## Search for a target minimum direct gap among crystals that contain phosphorus

To identify which of 10 crystals that contain phosphorus has a minimum direct gap of 0.59 eV within 0.04 eV, we compute the minimum direct gap of individual candidates sequentially with PBEsol+D3(BJ) in Quantum ESPRESSO 7.5. Structural relaxation preceded the present calculations and was carried out with r2SCAN. The mean atomic mass of each candidate, already known, is listed below.

```
candidate	mean atomic mass (u)
CdGeP2 (I-42d)	61.75
Ga3InP4 (P3m1)	55.99
AlIn2AsP2 (P3m1)	65.58
Ga2AsP (P-4m2)	61.34
Al2AsP (P-4m2)	39.96
Ga5As3P2 (Imm2)	63.53
AlP (zinc blende)	28.98
Al3Ga2AsP4 (Imm2)	41.92
Ga3InAs2P2 (Cm)	66.97
AlIn3As2P2 (Pmm2)	72.90
```

For crystals that contain phosphorus, prior data suggest that the mean atomic mass and the minimum direct gap move in opposite directions: a higher mean atomic mass mostly coincides with a smaller minimum direct gap. This relation is used to guide the search.

For the first candidate, Ga5As3P2, the calculation yields 0.85 eV. With the result too high, Ga3InAs2P2 is selected for its higher mean atomic mass (66.97 u). Its calculated value is 0.61 eV. This crystal is therefore the one sought, and the search ends after two runs.